For HfSiC2 (P6_3mc), the biaxial strain in the (0001) plane is to be found at which the effective hole mass equals 0.46 mₑ to within 0.01 mₑ. The question is answered by calculations with PBE, using GPAW. The crystal structures had been relaxed with PBEsol before these calculations. No settings other than -1.6, -0.8, 0, +0.8 and +1.6 % were considered in the calculations.

The search is started at +1.6 %, where 0.56 mₑ is obtained. A value that was too high was obtained in the first run, which used one of the two extreme settings. The remaining candidates all lay on one side, and 0 % was taken next. The result was 0.39 mₑ. The last two runs, joined by a straight line, place the target at about +0.66 %. At +0.8 %, the nearest setting available, 0.46 mₑ is obtained. This meets the target: at +0.8 %, 0.46 mₑ is obtained. In total, three runs were made.